A search over strain along [001] under uniaxial stress for the wanted volume per atom of Li2Fe2AsP (P4mm)

Which strain along [001] under uniaxial stress brings the volume per atom of Li2Fe2AsP (P4mm) to 13.512 Å³? We accept anything within 0.009 Å³. To find out, we run PBEsol in VASP. There are runs at -2.25, -1.5, -0.75 and 0 %. Those are the only settings we can use.

The first run is at −2.25 %. It gives 13.330 Å³.

The value came out too low. What we know is that stretching a crystal usually gives it more volume. So −1.5 % is the sensible next step. It gives 13.392 Å³.

The last two runs define a straight line. That line reaches the target around −0.05 %. So we go to 0 %, which gives 13.516 Å³.

That result falls inside the tolerance. The search ends here, with three runs in total.